Ni5Pd3 (I4/mmm): biaxial strain in the (001) plane required for a given volume per atom

We seek the biaxial strain in the (001) plane that brings the volume per atom of Ni5Pd3 (I4/mmm) to 12.76 Å³, within 0.01 Å³, using PBE calculations in VASP. The admissible settings are -1, -0.5, 0, +0.5 and +1 %, and no others.

The first run is at 0 % and gives 12.71 Å³. It is known that stretching a crystal usually gives it more volume. With the value too low, the search moves to +1 %, which gives 12.80 Å³. The last two runs, joined by a straight line, put the target near +0.56 %. Run at +0.5 %, the closest available: 12.76 Å³. This is within the tolerance, and the search ends.